# Selection of a crystal by density from crystals of space group I-4m2

Calculations with PBEsol in VASP were made for one candidate after another, to find among 15 crystals of space group I-4m2 one with a density of 3.1 g/cm³ within 0.3 g/cm³. The mean atomic mass was already known for every candidate, as listed below.

```
candidate,mean atomic mass (u)
MgScS2I,52.06
AlIn2P3,58.26
Cu2AgIr,106.80
GaGeSbS4,56.05
Al3Ga4As6P,60.02
Zr2Ge2PbC,91.15
Mg2Co3O5,30.54
HfVO4,48.90
ZrVRuSi2,59.88
Ga3SbP2,65.48
Si9Pb,46.00
Y2AsPS8,45.02
Cd4HgSe5,104.51
PtSiGe,98.60
Hf2SiPbO8,60.02
```

In earlier results for crystals of space group I-4m2, those with a higher mean atomic mass had mostly shown a higher density. The candidates were selected on this basis.

1. The first candidate, PtSiGe, gave a density of 9.8 g/cm³.
2. This was too high, so a crystal with a lower mean atomic mass came next: Y2AsPS8, with 45.02 u. It gave 3.2 g/cm³.

This was the crystal that had been looked for, and the search ended.